Finding a suitable density among crystals of space group P6/mmm

We ask which of 9 crystals of space group P6/mmm has a density of 4.8 g/cm³, within 0.2 g/cm³. The density is calculated with PBE in the unnamed code, one candidate at a time.

The following table gives the mean atomic mass, already available for all candidates.

```
candidate	mean atomic mass (u)
Sb2S	91.86
RbGe5	74.77
BAs5	64.24
In3Mo3Te	108.56
MgTlF4	50.78
MgZn4O	50.30
NaC3	14.76
ScAl2N3	23.49
TiIn4	101.43
```

Within crystals of space group P6/mmm, earlier results link a higher mean atomic mass to a higher density in most cases, which offers a guide for the search.

1. Starting with ScAl2N3, we obtain a density of 2.4 g/cm³.
2. As the value is too low, the next candidate should have a higher mean atomic mass. For BAs5, with 64.24 u, the calculation gives 3.7 g/cm³.
3. Drawing a straight line through the two most recent results, the target corresponds to a mean atomic mass of roughly 98.72 u. Of the candidates left, TiIn4 (101.43 u) is nearest, and its result is 6.4 g/cm³.
4. A linear estimate from the last two results suggests a mean atomic mass near 79.39 u. The closest remaining candidate is RbGe5, with 74.77 u, which yields 4.9 g/cm³.

This crystal is therefore the one being looked for, and the search stops.